Selecting among crystals that contain titanium by formation energy

The aim is to find, among 11 crystals that contain titanium, one whose formation energy equals -0.430 eV/atom within 0.030 eV/atom. Candidates are calculated one at a time with PET-OMat-S, using UPET 0.3.1.

Earlier calculations give the mean nearest-neighbour distance for every candidate, as listed in the following table.

```
candidate      structure  mean nearest-neighbour distance (Å)
Ti4NiP            P4/mcc                                2.529
TiAlCoW             Pmmm                                2.614
TiTa2              P-3m1                                2.824
TiVSi4              F222                                2.503
TiPbN2              R-3m                                2.266
TiNb2CN2            Amm2                                2.219
ZrHfTi2Si6Ge2         C2                                2.623
TiSiN             Pmn2_1                                1.919
Ti3Te4              C2/m                                2.761
Ti5Al2C3            R-3m                                2.263
Ti2Al5Co          P4/mmm                                2.689
```

Earlier results for crystals that contain titanium show that those with a larger mean nearest-neighbour distance mostly have a higher formation energy. This guides the choice of candidates.

As the first candidate, TiTa2 has a formation energy of 0.042 eV/atom. This is above the target, so a crystal with a smaller mean nearest-neighbour distance is next: TiPbN2, with 2.266 Å. It gives -0.427 eV/atom. It is the crystal that was looked for, and the search ends here.